# Finding the share of S replaced by O that gives VWMo2S8 (Cm) a chosen lattice parameter b

At which share of S replaced by O does the lattice parameter b of VWMo2S8 (Cm) reach 2.853 Å, to within 0.020 Å? Calculations with PBE+D3(BJ) in the unnamed code answer this. The choice is restricted to 0, 25, 62.5, 87.5 and 100 %.

Starting at 25 %, the value comes out at 3.056 Å. The value is above the target. With only one run the direction is unclear, so 87.5 % is tried next, giving 2.846 Å. This lies close enough to the target of 2.853 Å, and the search stops after two runs. Exactly 2.853 Å would lie at roughly 85.4 %, by interpolation between runs.